At what share of Zn replaced by Mg does the lattice parameter a of Zn5HgSe2S4 (Cm) come to 20.53 Å, within 0.04 Å? To answer this, we carried out r2SCAN calculations with the unnamed code. Only the settings 0, 20, 60, 80 and 100 % are accessible in these calculations.

A first run at 20 % gives 20.62 Å. The result is too high, but with only one point the direction of change is unknown. A second run at 0 % gives 20.52 Å. With this, the target of 20.53 Å is met within the tolerance, and the search is finished after two runs.